### Finding the biaxial strain in the (110) plane that gives FeCo2Pd (P4mm) a target volume per atom

The aim is to find the biaxial strain in the (110) plane at which FeCo2Pd (P4mm) has a volume per atom of 12.623 Å³ (tolerance 0.010 Å³). Calculations were run with PET-OMat-S in UPET. The available settings are limited to 0, +1.2, +2.4 and +3.6 %.

Run 1 is at 0 % and gives 12.331 Å³.

The value so far is too low. Since stretching a crystal usually gives it more volume, the next run used +2.4 %, which gave 12.540 Å³.

A straight line through the last two runs reaches the target at about +3.4 %. The nearest available setting is +3.6 %, which gives 12.622 Å³.

That lies close enough to 12.623 Å³, and the search stops after three runs.